### Finding the biaxial strain in the (0001) plane that gives ZrRuN2 (R-3m) a wanted volume per atom

For ZrRuN2 (R-3m), we look for the biaxial strain in the (0001) plane that brings the volume per atom to 10.02 Å³, within 0.03 Å³. Each setting is calculated with PET-OMAD-S+D3(BJ), using UPET. The available settings are -2, -1, 0, +1 and +2 %. Runs at other values are not possible.

At 0 % the result is 10.12 Å³. Current value: too high. Because stretching a crystal usually gives it more volume, the search moves toward -2 %. Result: 9.88 Å³. From the last two results, a straight line meets the target at roughly -0.8 %. The run at -1 %, the closest available, gives 10.01 Å³. Since this lies within the tolerance, the setting is accepted and the search ends.